This part concerns Ta2O5 (C2/c). Using PBEsol calculations in SIESTA, I search for the biaxial strain in the (001) plane at which its minimum direct gap is 3.184 eV, give or take 0.006 eV. For this question I am limited to the settings 0, +0.5, +1 and +1.5 %, and I cannot place runs between them.

My first calculation was at 0 %. The result is 3.272 eV. Since the first value, taken at one end of the available settings, was too high, the remaining candidates all lie on a single side. Next comes +0.5 %, and it gives 3.228 eV.

Drawing a straight line through the last two results, I estimate the target at roughly +1.00 %. I ran the closest available setting, +1 %, and got 3.185 eV. With that, the target of 3.184 eV is met within the tolerance, after three runs in total.

I have collected every run mentioned above in the following table, in the order in which I made them.

| strain (%) | minimum direct gap (eV) |
|---|---|
| 0 | 3.272 |
| 0.5 | 3.228 |
| 1 | 3.185 |